The aim here is to find, among 13 crystals that contain tungsten, one with a maximum zone-centre phonon frequency without LO shift of 230.0 cm⁻¹ to within 20.0 cm⁻¹. Each candidate gets its own PET-OMat-S calculation in UPET, one after the other.

From previous calculations we know the volume per atom for every candidate. Here they are:

\begin{tabular}{lrr}
\hline
candidate & structure & volume per atom (Å³) \\
\hline
NbW3 & Cu3Au type & 17.09 \\
Al5CuWMo & P4/mmm & 14.78 \\
TiVWC2 & R3m & 11.22 \\
HfVW2Si4 & Pm & 14.77 \\
Hf2WSiO8 & I-4m2 & 12.17 \\
Ti2TaAl2W3 & C2 & 16.19 \\
Al10CuW & R-3 & 15.69 \\
WMoGe & P3m1 & 15.97 \\
Ti2CuW & P4/mmm & 15.43 \\
IrRuW2O8 & Cmm2 & 11.49 \\
RuWSi & P-62m & 14.15 \\
Ir3WO8 & P2/m & 11.26 \\
HfTi3WC5 & R3m & 10.70 \\
\hline
\end{tabular}

For crystals that contain tungsten, past results suggest that a lower maximum zone-centre phonon frequency without LO shift usually comes with a larger volume per atom. We pick candidates with that in mind.

First up is RuWSi, with a maximum zone-centre phonon frequency without LO shift of 428.4 cm⁻¹. That is too high, so we moved to a crystal with a larger volume per atom: Ti2TaAl2W3, at 16.19 Å³. It gives 322.4 cm⁻¹. Too high. Going to a larger volume per atom, we tried NbW3 (17.09 Å³) and got 228.4 cm⁻¹. This is the one we were looking for, found after three runs.